Here's a search through 8 films that contain aluminium for a band gap of 4.47 eV (tolerance 0.10 eV). Each band gap is an LDA calculation in Quantum ESPRESSO 7.5, done one candidate at a time.

From earlier calculations we already know the mean nearest-neighbour distance of every candidate:

```
candidate,crystal structure,film,mean nearest-neighbour distance (Å)
Al2O3(100),C2/m,22.7 Å,1.78
Al2CO(11-20),P-6m2,6.9 Å,1.91
AlGa3O6(100),–,"12 Å, Al at the surface",1.84
AlB3As2P2(11-20),R3m,5.1 Å,1.99
Al2CoRu(001),P2_1,4.7 Å,2.37
ScAlN2(110),P4/mmm,8.5 Å,2.05
YScAlN3(11-20),P3m1,6.3 Å,1.99
GaAlP2(100),P-4m2,13.4 Å,2.33
```

Looking at earlier results for films that contain aluminium, those with a larger mean nearest-neighbour distance tend to have a smaller band gap. I used that to pick candidates.

The first candidate is Al2CoRu(001), and its band gap comes out at 0.00 eV. That's too low, so next is a crystal with a smaller mean nearest-neighbour distance: Al2O3(100), at 1.78 Å. It gives 4.42 eV. This one meets the target of 4.47 eV, so the search ends here after two runs.